## Selection of crystals that contain hafnium by formation energy

To find which of 14 crystals that contain hafnium came to a formation energy of -0.6838 eV/atom, within 0.1000 eV/atom, candidates were calculated singly in VASP with PBEsol. For all candidates, the mean atomic mass was known beforehand:

| candidate | mean atomic mass (u) |
|---|---|
| ZrHf2GeO8 (P2/m) | 54.07 |
| HfNb3Si4 (Pm) | 71.19 |
| HfTi2NbO8 (P422) | 41.26 |
| CaHfCu7Hg3 (Pm) | 105.43 |
| Hf5VC4 (P-3m1) | 99.14 |
| NaLaHf2O6 (Amm2) | 61.49 |
| ZrHfAl4C5 (R3m) | 39.79 |
| ZrHfNO (R3m) | 74.93 |
| Hf2Ni (I4/mcm) | 138.56 |
| Hf3Pt4 (I4/mmm) | 187.97 |
| Hf4ZnAu (C2/m) | 162.72 |
| Hf4WC5 (Immm) | 95.79 |
| ZrHfMo2N4 (C2) | 64.71 |
| HfSnO4 (Pmmn) | 60.20 |

For crystals that contain hafnium, earlier results indicated that the formation energy was mostly higher where the mean atomic mass was higher. This rule guided the search.

For the first candidate, Hf4ZnAu, the result was -0.3244 eV/atom.

The value lay above the target, so Hf2Ni, with a lower mean atomic mass (138.56 u), followed. It gave -0.3573 eV/atom.

To bring the value down, CaHfCu7Hg3 was calculated next, its mean atomic mass being 105.43 u and thus lower. The result was -0.0308 eV/atom.

CaHfCu7Hg3 went against the expected trend, moving away from the target, which showed that more than the mean atomic mass mattered. A candidate with a lower mean atomic mass was needed because the result was too high. ZrHfNO, with 74.93 u, gave -2.2546 eV/atom.

A linear estimate from the last two results placed the target near a mean atomic mass of 96.47 u. The closest candidate left was Hf4WC5, with 95.79 u, which gave -0.8262 eV/atom.

Taking a linear estimate through the two latest results, the target corresponded to a mean atomic mass of about 97.87 u. Hf5VC4 came nearest with 99.14 u and gave -0.6708 eV/atom.

This crystal matched the target of -0.6838 eV/atom, and the search was ended after six runs.